Finding a wanted change in volume per atom within point defects in crystals that contain tungsten

The aim was to find which of 12 point defects in crystals that contain tungsten had a change in volume per atom of 2.797 %, within 0.100 %. The change in volume per atom was calculated for one candidate at a time with rVV10 in the unnamed code. For reference, the candidates' distances to the site's neighbours from earlier calculations were as follows.

```
candidate  crystal structure                      defect  mean distance to neighbours (Å)
Ta2W2TeS7               P3m1   P-doped, cell of 36 atoms                            2.479
WMo3S8                 P-6m2  As-doped, cell of 36 atoms                            2.575
W4Te7Se                 P3m1  Sb-doped, cell of 36 atoms                            2.991
W2SeS3                  P3m1   P-doped, cell of 24 atoms                            2.453
W2Se3S                  P3m1   P-doped, cell of 24 atoms                            2.446
Hf3WSe8                 Pmm2  As-doped, cell of 24 atoms                            2.661
Zr2TiWTe8                P-1  Sc-doped, cell of 36 atoms                            2.893
Re3WO12                 Pmm2                     4.17% N                            1.703
WMoTe3S                 P3m1  Hf-doped, cell of 24 atoms                            2.712
W4Se7S                    Pm   P-doped, cell of 24 atoms                            2.429
NbWSe4                 P-6m2  Ta-doped, cell of 24 atoms                            2.613
NbWS4                  P-6m2  Sb-doped, cell of 24 atoms                            2.641
```

For point defects in crystals that contain tungsten, earlier results indicated that the change in volume per atom was mostly larger when the distance to the site's neighbours was larger. Candidates were picked on that basis.

Candidate 1, P-doped Ta2W2TeS7, gave a change in volume per atom of −0.041 %.

Too low. A larger distance to the site's neighbours was sought, and Sb-doped W4Te7Se, at 2.991 Å, gave 2.732 %.

This crystal met the target, so the search stopped here.